**Finding the biaxial strain in the (111) plane at which CaO (rock salt) reaches a target birefringence**

The aim of this numerical experiment is to find the biaxial strain in the (111) plane at which the birefringence of CaO (rock salt) reaches 0.0063, within 0.0010, using r2SCAN calculations in the unnamed plane-wave code. Only the settings -1.6, -0.8, 0, +0.8 and +1.6 % are admissible in the runs, which means that the search proceeds over these values alone.

The search opens with a run at 0 %, which gives 0.0000. The first value is below the target, and to learn which direction to take, we perform a second run at -1.6 %, where the result is 0.0122.

Drawing a straight line through the two most recent results, we estimate that the target is reached near -0.83 %. We therefore run at -0.8 %, the closest available setting, and obtain 0.0061. This lies within the tolerance around the target of 0.0063, so the search ends here after three runs.